Question: which of the 12 crystals of two elements reaches a density of 5.03 g/cm³, within 0.30 g/cm³? It is answered by calculating one candidate at a time with LDA in VASP 6.6.1. Each candidate's mean atomic mass is listed here:

```
candidate           mean atomic mass (u)
Cr2F5 (C2/c)                       28.43
Ag2H (CdI2 type)                   72.25
BaSi2 (P6/mmm)                     64.50
Be5Co (F-43m)                      17.33
AlAg2 (I4/mmm)                     80.91
NiGe (P6/mmm)                      65.66
GeTe (Pnma)                       100.11
CaTl3 (Cu3Au type)                163.30
AsSe (P-3m1)                       76.95
Ag2O (CdI2 type)                   77.25
In2S3 (R-3c)                       65.16
PbS (rock salt)                   119.63
```

Among crystals of two elements, a higher mean atomic mass has mostly gone with a higher density in earlier results, so the search uses this as a guide.

The search begins with Cr2F5, which gives 4.03 g/cm³.

Too low. Next is BaSi2, chosen for its higher mean atomic mass of 64.50 u, and it gives 4.49 g/cm³.

Next comes GeTe, whose mean atomic mass of 100.11 u is nearest to 106.84 u, where a straight line through the last two results reaches the target. It gives 6.43 g/cm³.

From the last two results, a linear estimate points to a mean atomic mass of about 74.41 u. Of the remaining crystals, Ag2H, at 72.25 u, is nearest. It gives 10.30 g/cm³.

The result for Ag2H moved away from the target, against the rule of thumb, so mean atomic mass is not all that counts. The search continues. To bring the value down, In2S3 is taken next, since its mean atomic mass is lower (65.16 u). The result is 5.04 g/cm³.

That matches the target of 5.03 g/cm³, and the search stops after five runs.